**Searching crystals that contain lithium for a target electronic permittivity**

The aim is to find a crystal among 11 crystals that contain lithium whose electronic permittivity is 2.137, accurate to 0.100. Candidates are run one at a time with PBEsol in Quantum ESPRESSO. For the structures, we used geometries relaxed with PBE.

The table below lists the band gap for each candidate, taken from earlier calculations.

| candidate | structure | band gap (eV) |
|---|---|---|
| Na3LiF4 | Pm-3m | 6.3 |
| LiI | wurtzite | 4.2 |
| Li2Se | antifluorite | 2.8 |
| LiNbO3 | R3m | 2.8 |
| Li2ZrF6 | P-31m | 6.7 |
| NaLiPtH4 | I-4m2 | 2.1 |
| Li2HfF6 | P-31m | 7.6 |
| LiCl | wurtzite | 5.7 |
| LiNbO2 | P6_3/mmc | 1.6 |
| Li4SeS | P4/mmm | 2.8 |
| NaLi3F4 | Pm-3m | 7.5 |

Among crystals that contain lithium, a larger band gap has mostly gone with a lower electronic permittivity in earlier results. We use this to choose the next candidate.

We start with Li4SeS, which gives 4.182. The result is too high. Choosing a larger band gap, we take LiCl, whose band gap is 5.7 eV, and get 2.492. The last two results, taken on a straight line, reach the target at a band gap of approximately 6.3 eV. The candidate closest to this value is Na3LiF4 (6.3 eV), for which the result is 1.919. We have stopped the search here. The closest value we found was 1.919, for Na3LiF4, whereas the results to date and the guiding rule put the band gap of the wanted crystal between 5.7 eV and 6.3 eV. None of the candidates not yet tried lies within that window.